## Dependence of the mean nearest-neighbour distance of Te (P3_121) on the share of Te replaced by Se

The question here is which share of Te replaced by Se gives Te (P3_121) a mean nearest-neighbour distance of 2.6757 Å, within 0.0200 Å. It is answered by a series of PBE+D3(BJ) calculations in the unnamed code. Calculations are available only at the settings 0, 16.7, 50, 83.3 and 100 %.

The search begins at 0 %, where the result is 2.9134 Å. First run: extreme setting, value too high. Only the settings on one side remain, so 16.7 % comes next. Result: 2.8061 Å.

The last two results, joined by a straight line, point to about 37 %. Since the nearest available setting is 50 %, the next run is made there. It gives 2.6719 Å. This is close enough to the target of 2.6757 Å, and the search stops.